MgZnSe2 (P3m1): solving for the biaxial strain in the (0001) plane at a wanted band gap

Question: at what biaxial strain in the (0001) plane does the band gap of MgZnSe2 (P3m1) reach 1.39 eV, within 0.01 eV? I answered this with PBEsol calculations in FLEUR. Structures were not relaxed at this level but taken from a PBE relaxation. There are no runs outside 0, +0.8, +1.6 and +2.4 %, so intermediate settings cannot be checked.

I began at +1.6 % and got 1.30 eV. That is too low, and one run does not show which direction helps, so I ran 0 % as well: 1.44 eV. The last two runs, joined by a straight line, reach the target at roughly +0.57 %. At +0.8 %, the nearest possible setting, the result is 1.40 eV. The target was 1.39 eV, and this result is within the tolerance, which ends the search.